# Choosing the biaxial strain in the (100) plane at which WO3 (P4/ncc) attains a required density

We want the biaxial strain in the (100) plane at which WO3 (P4/ncc) has a density of 6.696 g/cm³, within 0.030 g/cm³. To find it, runs are made with PET-OMAD-S in UPET. The choice of settings is limited to -3, -1.5, 0, +1.5 and +3 %, and no further values can be calculated.

The search starts at 0 %. The result there is 7.037 g/cm³. As things stand the result is too high. We know that stretching a crystal usually lowers its density, and this points towards +1.5 %. That setting gives 6.862 g/cm³.

A straight line through the last two runs reaches the target at about +2.9 %. The nearest available setting is +3 %, which gives 6.703 g/cm³. That is close enough to the target to count, and the search ends here.